We are looking for a crystal among 12 crystals of three elements whose effective hole mass is 1.958 mₑ, to within 0.070 mₑ. Each candidate is calculated with PBEsol in GPAW, one after the other. Earlier calculations already give the minimum direct gap for every candidate. These values are collected here.

| candidate | structure | minimum direct gap (eV) |
|---|---|---|
| Na3SiH7 | P4/mbm | 2.2 |
| KZnSb | P-6m2 | 0.6 |
| ZrCoBi | half-Heusler | 1.7 |
| Al5As4P | Cm | 1.8 |
| SrReH9 | P6_3/mmc | 3.4 |
| TlSbI4 | Cmmm | 0.6 |
| KInSe2 | I4/mcm | 1.8 |
| Na2HCl | R-3m | 4.0 |
| Zn5Cd3S8 | P3m1 | 1.2 |
| Al2SbAs | Cm | 0.6 |
| SrLiAs | P-6m2 | 0.8 |
| CsPbI3 | I4/mcm | 1.3 |

Among crystals of three elements, a larger minimum direct gap has mostly gone together with a larger effective hole mass in earlier results. That trend helps decide which candidate to try next.

The search begins with SrReH9, with an effective hole mass of 0.577 mₑ.

Since the value is too low, we picked Na2HCl, which has a larger minimum direct gap of 4.0 eV. The result is 1.956 mₑ.

That matches the target of 1.958 mₑ within the tolerance, and the search ends after two runs.